# Selecting crystals of space group P6_3/mmc that contain antimony by their maximum zone-centre phonon frequency without LO shift: a worked example

We search 9 crystals of space group P6_3/mmc that contain antimony for one with a maximum zone-centre phonon frequency without LO shift of 541.4 cm⁻¹, within 10.0 cm⁻¹. One candidate at a time is calculated with PET-MAD-S 1.6 in UPET 0.3.1. Before choosing, we collect what is already known. Earlier calculations provide the volume per atom for each candidate:

```json
[
  {"candidate": "Li3Sb", "volume per atom (Å³)": 19.605},
  {"candidate": "MgCuSb", "volume per atom (Å³)": 20.503},
  {"candidate": "LiBeSb", "volume per atom (Å³)": 19.708},
  {"candidate": "Rb3Sb", "volume per atom (Å³)": 49.655},
  {"candidate": "KBeSb", "volume per atom (Å³)": 27.785},
  {"candidate": "Hf3Sb", "volume per atom (Å³)": 21.286},
  {"candidate": "Na3Sb", "volume per atom (Å³)": 29.038},
  {"candidate": "K3Sb", "volume per atom (Å³)": 43.245},
  {"candidate": "Li2MgSb", "volume per atom (Å³)": 21.701}
]
```

The choice is guided by earlier results for crystals of space group P6_3/mmc that contain antimony. In these, the crystals with a larger volume per atom mostly have a lower maximum zone-centre phonon frequency without LO shift.

The first candidate is Li2MgSb. Its maximum zone-centre phonon frequency without LO shift comes out as 359.6 cm⁻¹. This is too low, so the next candidate should have a smaller volume per atom. We take LiBeSb, whose volume per atom is 19.708 Å³. It gives 536.8 cm⁻¹. This crystal meets the target of 541.4 cm⁻¹ within the tolerance. The search ends here, after two runs.